Calculations with PBEsol in CP2K are used to find the strain along [100] under uniaxial stress that brings the mean nearest-neighbour distance of NbW7 (P-4m2) to 2.591 Å within 0.001 Å. Only the following settings can be evaluated: -0.8, 0, +0.8 and +1.6 %.

The search begins at +1.6 %, which gives 2.600 Å.

At this stage the result is too high. It is known that stretching a crystal usually moves its atoms apart. The search therefore moves to 0 %, where the value is 2.596 Å.

As the last step was in the right direction but too small, the setting is advanced to −0.8 %. The result is 2.591 Å.

This is within the tolerance of the target, and the search ends.

The following table records all runs described above, in chronological order.

```
strain (%)  mean nearest-neighbour distance (Å)
1.6                                       2.600
0                                         2.596
−0.8                                      2.591
```